Tuning the band gap of MoSe2 (R3m) through the number of layers

At which number of layers does the band gap of MoSe2 (R3m) come to 1.065 eV, within 0.040 eV? Calculations with PBE+D3(BJ) in GPAW answer this. No values are stored for settings other than 1, 2, 3 and 5 layers.

At 5 layers, the starting run gives 0.731 eV.

A first run at the edge of the range gave a value that was too low. Because settings remain on one side only, 2 layers is tried next. It gives 1.086 eV.

With the target of 1.065 eV met within the tolerance, the search ends.